For CdPbSe2 (P6_3mc), the strain along [11-20] under uniaxial stress giving a density of 6.56 g/cm³ (within 0.01 g/cm³) is determined by r2SCAN calculations in VASP. The available settings are limited to -4.5, -3, -1.5 and 0 %.

Starting at 0 %, the result is 6.49 g/cm³. Because stretching a crystal usually lowers its density, a value that is too low points to the next setting, -1.5 %. It gives 6.52 g/cm³.

A linear estimate from the last two runs gives about -3.5 %. The closest setting available is -3 %, which yields 6.56 g/cm³. With the target of 6.56 g/cm³ met within tolerance, no further run is needed. The search took three runs.